**Finding the strain along [1-100] under uniaxial stress at which TiMoN2 (P-6m2) reaches a target transverse strain**

Which strain along [1-100] under uniaxial stress gives TiMoN2 (P-6m2) a transverse strain of −0.32 %? We accept results within 0.06 %. The calculations use GPAW with PBE. The available settings are -2.4, -1.2, +1.2 and +2.4 %. Runs at any other setting are not possible.

At +2.4 %, the first run gives −0.61 %. So far the result is too low. Because a crystal that is stretched in one direction usually shrinks across it, the next setting is −1.2 %. It gives 0.33 %. By a straight line through the last two runs, the target lies near +1.3 %. The nearest setting is +1.2 %. It yields −0.31 %. This meets the target. At +1.2 %, the value is −0.31 %. The search took three runs.

Each run is shown below, in the order in which it was made.

```
strain (%)  transverse strain (%)
2.4                         −0.61
−1.2                         0.33
1.2                         −0.31
```